**Share of Al replaced by In as a handle on the effective electron mass of Al3GaO6 (Cm)**

We look for the share of Al replaced by In that gives Al3GaO6 (Cm) an effective electron mass of 0.358 mₑ, within 0.009 mₑ, using PBE+D3(BJ) calculations in GPAW 26.7.0. Structures were not relaxed with the method used here but earlier, with PBE. You may choose from 0, 33.3, 66.7 and 100 %, and no other settings are possible.

A first calculation at 100 % yields 0.173 mₑ. Since the starting setting was an extreme one and its result came out too low, the search can only move in one direction. Trying 66.7 % gives 0.210 mₑ.

The last step went the right way but not far enough, so the next run is at 33.3 %. It gives 0.276 mₑ. Further along the same way, at 0 %, the result is 0.355 mₑ. Since this is within the tolerance, no further runs are needed. In total the search took four runs.